Calculations with PET-OMAD-S in UPET were used to determine the share of V replaced by Cr at which V (bcc) attains a density of 7.8 g/cm³, within 0.1 g/cm³. Within this study, runs can be made at 0, 25, 50, 75 and 100 % and at no other setting.

We started at 75 %, which gives 7.5 g/cm³. A second run at 50 %, made because the first value was too low and the direction not yet known, yields 7.2 g/cm³. A straight line through the last two runs reaches the target at about 100 %. The nearest available setting, 100 %, gives 7.8 g/cm³. This lies within the tolerance, and the search for 7.8 g/cm³ ended after three runs.